## How I found the biaxial strain in the (010) plane for a chosen density in HfNb3N4 (Pmm2)

At what biaxial strain in the (010) plane does HfNb3N4 (Pmm2) reach a density of 9.845 g/cm³, within 0.030 g/cm³? I worked it out with PET-MAD-S 1.6 calculations in UPET. My runs are limited to -1.5, -0.75, 0, +0.75 and +1.5 %, with nothing in between.

My first run was at 0 %, which gives 9.800 g/cm³. So far the value is too low. We know that stretching a crystal usually lowers its density, so the next setting I tried was −1.5 %. It gave 10.053 g/cm³. The target falls between −1.5 % and 0 %. At −0.75 %, between them, I get 9.927 g/cm³. I ended up bracketing 9.845 g/cm³ between −0.75 % and 0 %. These are adjacent settings and neither gets within the tolerance. Of the two, 0 % comes closest at 9.800 g/cm³, and linear interpolation puts the target at about −0.27 %.